The target is a volume per atom of 15.99 Å³ for Ga2CS (P3m1), to within 0.05 Å³. Runs with LDA in VASP at different values of the biaxial strain in the (10-10) plane are used to locate it. We were able to run the calculations at 0, +1.2, +2.4 and +3.6 %, and at no other settings.

The initial setting is 0 %, and it gives 15.42 Å³.

With the value too low, the choice of the next setting follows from the fact that stretching a crystal usually gives it more volume. Accordingly, +2.4 % is tried next, and it yields 16.01 Å³.

This is within the tolerance, and the search ends with two runs in total.

For reference, interpolation between the runs gives about +2.32 % as the setting for exactly 15.99 Å³.